This entry tracks a search for the pressure that brings the lattice parameter a of InAs (wurtzite) to 4.244 Å, within 0.003 Å, using r2SCAN calculations in the unnamed plane-wave code. Calculations are available only at the following settings: 0, 1, 2 and 3 GPa.

At 0 GPa, the starting point, the result is 4.311 Å. The value so far is too high. Since pressure usually shortens the lattice parameters, the next setting to try is 1 GPa, which gives 4.287 Å. A straight-line estimate through the last two runs lands at about 2.8 GPa. Since 3 GPa is the nearest available setting, that was run next, giving 4.243 Å. That is close enough to the target of 4.244 Å, and the search ends.